Calculations (LAK, VASP 6.6.1) are used to find at which biaxial strain in the (001) plane the in-plane stress of Si7Sn (Amm2) equals −3.4 GPa, to within 0.3 GPa. Calculations can be carried out at -2, -1, +1 and +2 % and at no other settings.

A first run at +1 % gives 1.7 GPa. Because more stretching needs more tensile stress, and the value obtained so far is too high, the search was moved to −2 %. This run gave −3.5 GPa. This falls within the tolerance, so no further settings were tried.